Among 9 crystals that contain magnesium, I looked for one with a transverse speed of sound of 2.246 km/s (within 0.100 km/s), calculating candidates one by one with PBEsol in the unnamed code. The candidates and their known mean atomic masses are as follows.

<table>
<tr><th>candidate</th><th>mean atomic mass (u)</th></tr>
<tr><td>CaMg2N2 (P-3m1)</td><td>23.3</td></tr>
<tr><td>KMg2GaS4 (I-42m)</td><td>35.7</td></tr>
<tr><td>MgZnCd2Te4 (I-4)</td><td>103.1</td></tr>
<tr><td>MgZn2Cd3Te6 (P31m)</td><td>104.8</td></tr>
<tr><td>MgGeN2 (I-42d)</td><td>31.2</td></tr>
<tr><td>MgSc2HfO6 (R3)</td><td>38.9</td></tr>
<tr><td>MgCd5Te3Se3 (P3m1)</td><td>100.5</td></tr>
<tr><td>Mg2TeSe (P-6m2)</td><td>63.8</td></tr>
<tr><td>MgZnCdO3 (P3m1)</td><td>41.7</td></tr>
</table>

The choice of the next candidate is guided by earlier results for crystals that contain magnesium, in which a higher mean atomic mass mostly coincided with a lower transverse speed of sound.

The calculation for KMg2GaS4, the first candidate, gives 2.522 km/s. Since the result is above the target, I chose a crystal with a higher mean atomic mass, namely MgZnCdO3 (41.7 u), which gave 2.295 km/s. This crystal is therefore the one that was sought.